Calculations at the MACE-MPA-0 level in MACE are used here to find at which biaxial strain in the (001) plane the strain normal to the plane of Ni5S8 (C2/m) equals 1.55 %, within 0.20 %. Runs are possible only at the following settings: -2, -1, +1 and +2 %.

At +1 %, the first result is -0.79 %. At present the value is too low. Physics tells us that a crystal that is stretched in a plane usually gets thinner across it, so -1 % comes next. Its result is 0.81 %. Using a straight line through the two latest results gives about -1.9 %, and the run at -2 %, the nearest setting, gives 1.62 %. With this result inside the tolerance, no further runs are needed.